## Tuning the minimum direct gap of GaCuO2 (P6_3/mmc) by strain along [0001] under uniaxial stress

The aim is to find the strain along [0001] under uniaxial stress at which the minimum direct gap of GaCuO2 (P6_3/mmc) reaches 1.70 eV, within 0.01 eV. Calculations with PBEsol+D3(BJ) in GPAW answer this. The geometries used here come from an earlier relaxation with PBEsol. Only the settings -1, 0, +1 and +2 % were available for the runs.

The first run, at 0 %, gives 1.67 eV. The value is too low. A single run cannot show the trend, so we also run at -1 %. That gives 1.74 eV. The search ends without a match. The target of 1.70 eV lies between the results for -1 % and 0 %. Neither result is within the tolerance. The best available setting is 0 %, which gives 1.67 eV. Linear interpolation places the target near -0.4 %.